**Finding a target mean nearest-neighbour distance among crystals of space group Cmme**

This search goes through 10 crystals of space group Cmme until one reaches a mean nearest-neighbour distance of 2.575 Å within 0.007 Å. Calculations use PET-MAD-S 1.6 in UPET, one candidate at a time.

The mean atomic mass of each candidate is already known:

```
candidate	mean atomic mass (u)
Mg3AsP	36
TaV	116
Cd3AsP	89
Ti3TaZn2Si2	64
Al4CuPt	61
Cu3AsP	59
NbMo	94
W2Mo	155
WMoSi4	65
Cd3SbAs	107
```

In earlier results for crystals of space group Cmme, the mean nearest-neighbour distance is mostly larger where the mean atomic mass is higher. The search relies on this within these crystals.

1. For NbMo, the first candidate, the calculated mean nearest-neighbour distance is 2.732 Å.
2. Since the value is too high, we choose Cu3AsP, whose mean atomic mass is lower at 59 u. The result is 2.327 Å.
3. A straight line through the two latest results suggests a mean atomic mass of about 80 u. The next run is for Cd3AsP, at 89 u, and gives 2.693 Å.
4. The last two results, on a straight line, reach the target at a mean atomic mass of about 79 u. We take WMoSi4 (65 u), the nearest remaining, and get 2.581 Å.

This crystal meets the target of 2.575 Å within tolerance, so the search stops.